This section searches for the share of Se replaced by Te that gives W3MoSe4S4 (Pm) a formation energy of -0.78 eV/atom, with a tolerance of 0.01 eV/atom. All runs use MACE-MPA-0+D3(BJ), as implemented in MACE 0.3.16. The available settings are limited to 0, 25, 50 and 75 %.

At 25 %, the first run yields -0.70 eV/atom. Being above the target, this result alone does not show which way to move. A run at 0 % gives -0.78 eV/atom. This meets the target of -0.78 eV/atom within the tolerance, and no further runs are needed.